Which of 11 crystals that contain phosphorus has a band gap of 0.454 eV, within 0.080 eV? Candidates were calculated one at a time using r2SCAN in GPAW 26.7.0. The structures were not relaxed in these runs. They had been relaxed earlier with PBE.

The mean atomic mass of each candidate was already known and is listed below.

\begin{tabular}{lrr}
\hline
candidate & structure & mean atomic mass (u) \\
\hline
Al4Ga2SbAs4P & C222 & 58 \\
Ga2BiP & R3m & 95 \\
Al5GaAsP5 & Pmm2 & 36 \\
Ga4Sb2AsP & Pm & 79 \\
AlGaInP3 & Cm & 51 \\
AlGa3P4 & R3m & 45 \\
Ga5InSb3P3 & Cm & 77 \\
Ga3InBiSb2P & Cm & 101 \\
Na6BiP & P-6m2 & 47 \\
CdP2O6 & C2/c & 30 \\
Al5As2P3 & Imm2 & 38 \\
\hline
\end{tabular}

Among crystals that contain phosphorus, earlier data showed mean atomic mass and band gap mostly moving in opposite directions: a higher mean atomic mass usually meant a smaller band gap. Candidates were picked accordingly.

The first candidate was AlGa3P4, with a band gap of 1.923 eV. To bring the value down, a higher mean atomic mass was needed. Ga5InSb3P3, at 77 u, was calculated and returned 0.399 eV. This crystal matched the requirement, and the search ended after two runs.